Tuning the minimum direct gap of SnS2 (P6_3mc) by varying the number of layers

Using GPAW with HSE06@PBE, we search for the number of layers at which the minimum direct gap of SnS2 (P6_3mc) equals 2.47 eV within 0.02 eV. Before these calculations, all structures were relaxed using PBE+D3(BJ). Calculations are possible at 1, 2, 3 and 4 layers, but not at any setting in between.

We start at 1 layer, which gives 2.67 eV. At the extreme setting the value is too high. With no setting further out to try, the search has to continue on the opposite side, and 3 layers is the next candidate. Its result is 2.37 eV.

The results at 1 layer and 3 layers bracket the target. A run at 2 layers, in between, gives 2.47 eV. As this falls within the tolerance, we stop the search, having made three runs in total.